# WMoS4 (single layer): setting the minimum direct gap through the choice of strain along the line at right angles to a shortest lattice vector under uniaxial stress

To find the strain along the line at right angles to a shortest lattice vector under uniaxial stress at which WMoS4 (single layer) has a minimum direct gap of 1.816 eV (within 0.010 eV), I ran a series of LAK calculations in VASP. These values refer to structures relaxed beforehand with PBE. Calculations can only be run at the following settings: 0, +1.5, +3 and +4.5 %.

At 0 %, the calculation gives 1.884 eV. An extreme setting was used first, and the value it produced is too high. The remaining options are all on one side, so the next run is at +1.5 %, with the result 1.817 eV. That is close enough to the target of 1.816 eV, and the search concludes after two runs.